### Selecting, from films with (110) faces, a crystal of given net spin moment per atom

The question considered here is which of 9 films with (110) faces reaches a net spin moment per atom of 1.92 μB to within 0.05 μB. Calculations in VASP 6.6.1 with optB86b-vdW address it, candidate by candidate. The crystal structures used in these calculations had previously been relaxed with PBEsol.

The density of states near the Fermi level of each candidate is known from earlier calculations and is listed in the following table.

```
candidate	crystal structure	film	DOS within 0.2 eV of the Fermi level (states/eV per atom)
MnAl2Co(110)	–	8 Å, Al at the surface	0.83
MnAlCoSn(110)	–	8 Å, Sn at the surface	0.71
FeNi(110)	P4/mmm	8.7 Å	0.89
Mn2Fe2Co(110)	C2/m	11.1 Å	1.48
MnFeCoPt(110)	P4mm	8.0 Å	0.90
FeCo2NiB2(110)	Fmm2	7.2 Å	0.94
MnCoRhSi(110)	–	8 Å, Rh at the surface	0.55
MnCo2Si(110)	–	8 Å, Co at the surface	0.71
MnCo(110)	CsCl type	6.0 Å	1.23
```

Earlier results for films with (110) faces show that those with a higher density of states near the Fermi level mostly also have a larger net spin moment per atom. This tendency guides the choice of candidates here. The first candidate is MnCo2Si(110), with a net spin moment per atom of 1.09 μB. The result is below the target, which points to a crystal with a higher density of states near the Fermi level. For MnCo(110), with a density of states near the Fermi level of 1.23 states/eV per atom, the value obtained is 1.94 μB. As this value is within the tolerance of the target, the search is concluded, and this crystal is the one sought.